We search 11 crystals of space group I4/mmm for a density of 13.0 g/cm³, within 0.3 g/cm³, using PBE calculations in the unnamed plane-wave code, one candidate after another.

The mean atomic mass of each candidate is already known and is listed below:

| candidate | mean atomic mass (u) |
|---|---|
| Rh2Ru | 102.3 |
| Mg | 24.3 |
| WMo2 | 125.2 |
| Ti3Ge4 | 62.0 |
| ZnBe2Te2O | 59.1 |
| HfH8 | 20.7 |
| ZrC4 | 27.9 |
| BeS2 | 24.4 |
| SiGe3 | 61.5 |
| GaCd2 | 98.2 |
| BeC2 | 11.0 |

For crystals of space group I4/mmm, the mean atomic mass and the density mostly rise together in earlier results, with a higher mean atomic mass going with a higher density. The choice below follows this.

1. The first candidate is BeS2, with a density of 2.5 g/cm³.
2. That is too low, so the next candidate should have a higher mean atomic mass: WMo2, with 125.2 u. It gives 13.1 g/cm³.

That is within the tolerance, so this crystal is the answer, found after two runs.